Looking for an elastic constant C11 of 80.1 GPa within 2.0 GPa among 10 crystals that contain sulfur, calculating one candidate at a time with PET-OMat-S in UPET. For a start, here is the volume per atom of each candidate from earlier calculations.

| candidate | volume per atom (Å³) |
|---|---|
| Cu6Te2SeS3 (P3m1) | 20.35 |
| AlCo3SnS2 (R-3m) | 14.67 |
| Y3BePS4 (P-43m) | 22.72 |
| CdHgC2S6 (R-3) | 21.37 |
| Hg8Se3S5 (P3m1) | 28.40 |
| Zn5Te2S3 (R3m) | 23.82 |
| BaSnS3 (R3m) | 26.33 |
| Mg5Zn3SeS7 (P3m1) | 22.44 |
| Be3HgSeS3 (P3m1) | 17.60 |
| LiCu4S4 (P-3m1) | 16.13 |

Earlier work on crystals that contain sulfur suggests a rule of thumb: where the volume per atom is larger, the elastic constant C11 is mostly lower. We follow it here.

We started with LiCu4S4. Its elastic constant C11 comes out at 123.9 GPa. Too high, so we chose Cu6Te2SeS3, with a larger volume per atom of 20.35 Å³. It gives 80.0 GPa. This is the crystal we were looking for, found after two runs.